Search over biaxial strain in the (0001) plane for a target maximum zone-centre phonon frequency without LO shift of KZnP (P6_3/mmc)

Task: find the biaxial strain in the (0001) plane at which KZnP (P6_3/mmc) has a maximum zone-centre phonon frequency without LO shift of 293 cm⁻¹ ± 2 cm⁻¹, using PET-OMat-S+D3(BJ) in UPET 0.3.1. Runs can be done only at -1, 0, +1 and +2 %.

We start at 0 % and obtain 326 cm⁻¹.

That is too high, and one run does not show which way to go, so a second run follows at -1 %: 341 cm⁻¹.

A straight line through the last two runs reaches the target near +2.2 %. The nearest available setting is +2 %, which gives 294 cm⁻¹.

Done: +2 % gives 294 cm⁻¹, within the tolerance.